The biaxial strain in the (110) plane is varied until the density of KTaO3 (cubic perovskite) lies within 0.020 g/cm³ of 6.980 g/cm³. The density is obtained with MACE-MPA-0 in MACE. Only the settings -2, -1, 0, +1 and +2 % are available for calculation.

Starting at 0 %, the result is 6.798 g/cm³. The search has so far given a value that is too low. We used the fact that stretching a crystal usually lowers its density to choose the next setting. That setting is -1 %. The result is 6.890 g/cm³. A straight line through the last two runs reaches the target at about -2.0 %. The nearest available setting is -2 %, which gives 6.985 g/cm³. The deviation from 6.980 g/cm³ is within the tolerance. In total, the search took three runs.